Which of 11 crystals of three elements comes to a maximum zone-centre phonon frequency without LO shift of 214 cm⁻¹, within 20 cm⁻¹, was determined through successive PBEsol calculations in the unnamed code, one candidate per run.

The candidates and their bulk modulus, as known from earlier calculations, are set out below.

| candidate | bulk modulus (GPa) |
|---|---|
| TaNbBi2 (Cm) | 125 |
| ScInO3 (R3c) | 175 |
| InCuAg (half-Heusler) | 87 |
| AgPN2 (I-42d) | 199 |
| TiV3O8 (C2/m) | 242 |
| In4AuPd (P4/mmm) | 82 |
| Na2PbO2 (P2_12_12_1) | 29 |
| La3Sb2S (P-3m1) | 65 |
| Ta2WC3 (C2/m) | 360 |
| TaNbC (P3m1) | 254 |
| Hf2TiC3 (P-3m1) | 251 |

The choice was guided by earlier results for crystals of three elements, in which a higher bulk modulus usually accompanied a higher maximum zone-centre phonon frequency without LO shift. Starting with Hf2TiC3, the calculation gives a maximum zone-centre phonon frequency without LO shift of 681 cm⁻¹. This is too high, so a crystal with a lower bulk modulus is taken next: InCuAg, with a bulk modulus of 87 GPa. It gives 186 cm⁻¹. This is too low, so a crystal with a higher bulk modulus is taken next: TaNbBi2, with a bulk modulus of 125 GPa. It gives 216 cm⁻¹. Its result meets the target of 214 cm⁻¹ within the tolerance, which identifies it as the crystal sought.